The task is to find the biaxial strain in the (0001) plane that gives AlGa2N3 (P3m1) a density of 4.951 g/cm³ within 0.006 g/cm³. Each run is a PBE calculation in VASP 6.6.1. We can run the calculations at 0, +0.5, +1 and +1.5 % and at no other setting.

I started at 0 %, which gives 5.068 g/cm³. So far the value is too high. The next setting follows from the fact that stretching a crystal usually lowers its density, which points to +1 %. Its result is 4.989 g/cm³. Linearly, the last two runs point to about +1.48 %. The nearest setting is +1.5 %, and the calculation there gives 4.952 g/cm³. The value is acceptably close to 4.951 g/cm³, so no further runs are needed.

All runs mentioned so far are collected below in the order they were run.

```
strain (%)  density (g/cm³)
0                     5.068
1                     4.989
1.5                   4.952
```